At which strain along [110] under uniaxial stress does Hf4Zn3SnO12 (Im-3) reach a minimum direct gap of 3.620 eV, within 0.007 eV? We answer that by running PBEsol calculations in VASP. The runs are limited to 0, +0.8, +1.6 and +2.4 %, with nothing in between.

The first run, at 0 %, gives 3.665 eV. Here the first run already used the outermost setting and landed too high. With only one side left to try, we take +1.6 %, and the result is 3.577 eV. A linear estimate based on the last two runs says about +0.82 %. The nearest setting we have is +0.8 %, giving 3.622 eV. That's within the tolerance of the target, so we can stop here.